For GaInCu2S4 (I-4), the question is at which strain along [110] under uniaxial stress the transverse strain reaches -0.5 %, within 0.1 %. Calculations with r2SCAN in the unnamed plane-wave code answer it one run at a time. It helps to keep in mind that the calculations cover just -1.5, -0.75, +0.75 and +1.5 %, and nothing beyond these settings.

We begin at -0.75 %, which gives 0.2 %. With the current result too high, physics offers a clear hint: a crystal that is stretched in one direction usually shrinks across it. Following that hint, the search moves to +0.75 %, which gives -0.2 %.

A linear estimate from the last two runs puts the target near +1.87 %. The nearest setting we can use is +1.5 %, and it yields -0.5 %. The value now falls within the accepted range around the target, so the search is complete after three runs.